## Control of volume per atom in CdO (rock salt) by biaxial strain in the (110) plane

This study identifies, by calculation, the biaxial strain in the (110) plane required for the volume per atom of CdO (rock salt) to equal 13.043 Å³ within 0.020 Å³. All runs use PBEsol as implemented in VASP 6.6.1. Runs are available exclusively at -1, 0, +1 and +2 %, and no intermediate settings were examined.

At +1 %, the first run returns 13.159 Å³. The present value is too high. Because stretching a crystal usually gives it more volume, the appropriate next setting is 0 %, and this yields 13.038 Å³. As this matches 13.043 Å³ within the tolerance, the procedure is complete after two runs. The interpolated setting for exactly 13.043 Å³ is approximately +0.04 %.